# Sr2ZrSnO6 (P4/m): finding the biaxial strain in the (110) plane that gives the wanted volume per atom

Our target is a volume per atom of 13.423 Å³ for Sr2ZrSnO6 (P4/m), within 0.020 Å³. We vary the biaxial strain in the (110) plane and calculate each setting with PBEsol in VASP. At present the workflow accepts just the settings -1, -0.5, 0, +0.5 and +1 %.

Our first run uses 0 % and returns 13.551 Å³. The last run leaves the value too high. It is known that stretching a crystal usually gives it more volume. Accordingly, the next run takes -0.5 %, giving 13.456 Å³.

The change goes the right way but does not reach the target yet. A run further on, at -1 %, gives 13.362 Å³. The target of 13.423 Å³ lies between the results for -1 % and -0.5 %, two neighbouring settings, but neither result falls within the tolerance. The closest is -0.5 %, with 13.456 Å³. A straight line between the two results reaches the target at about -0.68 %.